We seek, among 16 crystals that contain gallium, a crystal with a band gap of 1.73 eV. A deviation of 0.10 eV is accepted. Each candidate is calculated separately with HSE06@PBE, using GPAW 26.7.0. The crystal structures had been relaxed beforehand with PBEsol.

Each candidate is listed with its mean atomic mass, which is known beforehand.

| candidate | structure | mean atomic mass (u) |
|---|---|---|
| Ga5AsP4 | Cm | 54.7 |
| GaInHgS4 | I-4 | 73.3 |
| AlGaSe3 | Cm | 66.7 |
| Ga4CdSnO8 | F-43m | 45.6 |
| LuGaO3 | R3 | 58.5 |
| AlGa2N3 | R3 | 34.7 |
| Al3GaSb3P | Cm | 68.4 |
| AlGa2InO6 | P-3m1 | 37.7 |
| Mg2Zn4Ga3InO12 | Pm | 37.6 |
| GaInAg2Te4 | I-4 | 113.8 |
| GaAlN2 | Ima2 | 31.2 |
| Ca2TaGaN4 | P4mm | 48.4 |
| NbGaPb2O6 | P4/mmm | 67.3 |
| Ga3As2P | Cc | 65.0 |
| AlGaIn2As3P | Cm | 72.8 |
| AlGaIn2SeS3 | Pm | 62.7 |

We draw on earlier results for crystals that contain gallium. In these, a higher mean atomic mass usually comes with a smaller band gap. The search is guided accordingly. The search starts with Ga5AsP4, which gives 2.15 eV. Too high. We move to a higher mean atomic mass and select AlGaIn2SeS3, with 62.7 u. There the value is 1.90 eV. A linear estimate from the last two results points to a mean atomic mass near 68.1 u. The closest candidate left is Al3GaSb3P, with 68.4 u. Its value is 1.02 eV. A straight line through the last two results puts the target at a mean atomic mass of about 63.8 u. Of the remaining candidates, Ga3As2P comes nearest, at 65.0 u. It gives 1.78 eV. The search is complete after four runs. This is the crystal sought.